## Target maximum zone-centre phonon frequency without LO shift of SnF4 (C2/c): scan over pressure

The aim was to find the pressure at which the maximum zone-centre phonon frequency without LO shift of SnF4 (C2/c) reached 503.5 cm⁻¹, within 0.6 cm⁻¹. This was answered with rVV10 calculations in the unnamed plane-wave code. No runs were possible between or beyond the listed settings, which were 0, 1, 2, 3 and 4 GPa.

The run at 0 GPa came first and gave 501.5 cm⁻¹. After the first run at an extreme setting gave a value that was too low, the search was limited to settings on one side. The result for 2 GPa was 505.2 cm⁻¹.

The last two runs, joined by a straight line, met the target near 1.1 GPa. The next run used 1 GPa, as near as was available, and gave 502.2 cm⁻¹. No setting met the tolerance. The target of 503.5 cm⁻¹ lay between the results for the neighbouring settings 1 GPa and 2 GPa, but neither was close enough. The closer of the two was 1 GPa, with 502.2 cm⁻¹. A straight line between the two results reached the target at about 1.4 GPa.